We determine the pressure at which the band gap of NaYAsBr (R3m) reaches 2.57 eV, within 0.03 eV, using G0W0@PBE calculations in VASP 6.6.1. The geometries entering these calculations had been relaxed with LDA. Calculations are available only at 0, 2, 4, 6 and 8 GPa.

We begin at 0 GPa, which gives 2.89 eV.

At the extreme setting the first result was too high, which leaves settings on one side only. The next run, at 4 GPa, gave 2.58 eV. The result meets the target of 2.57 eV within the tolerance, ending the search after two runs.